Searching crystals of space group Cc for a given effective electron mass

Among 8 crystals of space group Cc, I searched for an effective electron mass of 0.302 mₑ within 0.006 mₑ, running r2SCAN in VASP for one candidate at a time. All calculations use structures relaxed previously with PBEsol. The band gap of each candidate is known from earlier calculations:

```
candidate  band gap (eV)
Ge2SiN4             3.04
Mg2SiSnO6           2.82
Mg2SiGeO6           4.08
Mg2HfSiO6           5.37
Si3Ge3N8            3.95
AlGaInAs3           1.12
GeCN2O              4.53
SiGeP2O             1.34
```

In crystals of space group Cc, the band gap and effective electron mass have mostly moved together in earlier results: a larger band gap, a larger effective electron mass. That is used to pick the next candidate.

I started with Si3Ge3N8. Result: 0.376 mₑ. Too high. Moving to a smaller band gap, I ran Ge2SiN4 (band gap 3.04 eV) and got 0.299 mₑ. This crystal meets the target within the tolerance. Total: two runs.